## Selecting one of the crystals that contain tin by its mean nearest-neighbour distance

The search looks among 12 crystals that contain tin for one with a mean nearest-neighbour distance of 2.43 Å, within 0.04 Å. Each candidate is calculated in turn with SevenNet-0 in SevenNet.

Each candidate's mean atomic mass is known beforehand, as listed below.

```
candidate    structure  mean atomic mass (u)
NaLaSn2O6       P4/mmm                 49.53
SiGeSn2           P3m1                 84.53
SiGe2SnO8         Cmmm                 35.00
Si3SnO8           Cmmm                 27.58
Si3SnO8             P3                 27.58
Sr2TiSnO6        Fm-3m                 43.78
VSnS4             Cmmm                 49.65
Si3GeSn6            Cm                 86.91
Ge2Sn2Pb3C3        R3m                104.03
SrCa6Sn         P4/mmm                 55.85
BaHf2SnO6         Pmm2                 70.90
ZnAg2SnTe4       I-42m                113.78
```

In crystals that contain tin, the mean atomic mass and the mean nearest-neighbour distance mostly rise together, as earlier results show. Those with a higher mean atomic mass thus tend to have a larger mean nearest-neighbour distance. This guided the search.

The search begins with Sr2TiSnO6, which gives 2.15 Å. This falls short of the target. SrCa6Sn is chosen next, since its mean atomic mass of 55.85 u is higher. The result is 3.59 Å. A linear estimate from the last two results gives a mean atomic mass of about 46.13 u. The closest remaining crystal is NaLaSn2O6, at 49.53 u. Its result is 2.20 Å. By a linear estimate, the target lies at a mean atomic mass of about 50.58 u. The nearest candidate left is VSnS4 (49.65 u). It gives 2.40 Å. This crystal is therefore the one sought.